Screening crystals that contain tungsten for a target formation energy

Among 14 crystals that contain tungsten, we look for a formation energy of -0.7040 eV/atom, within 0.0600 eV/atom, and run PBE in VASP on one candidate at a time. From earlier calculations, the mean nearest-neighbour distance of each candidate is known:

| candidate | mean nearest-neighbour distance (Å) |
|---|---|
| VWO4 (Pmn2_1) | 1.937 |
| VWN2 (Imm2) | 2.126 |
| NbIr2WO8 (Pmmm) | 2.004 |
| Nb2CrWN2 (P4mm) | 2.121 |
| WMo3N4 (P-6m2) | 2.161 |
| WMo (CsCl type) | 2.748 |
| W3GeSn5 (Fmm2) | 2.838 |
| Rb2ZrWCl6 (P-3m1) | 2.741 |
| GaW4S8 (F-43m) | 2.346 |
| TaW2 (CdI2 type) | 2.781 |
| WSnS5 (I4mm) | 2.333 |
| W3Mo (Fm-3m) | 2.753 |
| TaNb2WSi4 (R3m) | 2.528 |
| ZrWC2 (Pmm2) | 2.227 |

Earlier work on crystals that contain tungsten shows the formation energy mostly rising together with the mean nearest-neighbour distance, so candidates with a larger mean nearest-neighbour distance are expected to have a higher formation energy.

The search starts with WMo and yields -0.0133 eV/atom. Since the value lies above the target, we choose a smaller mean nearest-neighbour distance and calculate GaW4S8 (2.346 Å), which gives -0.6450 eV/atom. The search ends with GaW4S8, at -0.6450 eV/atom, after two runs.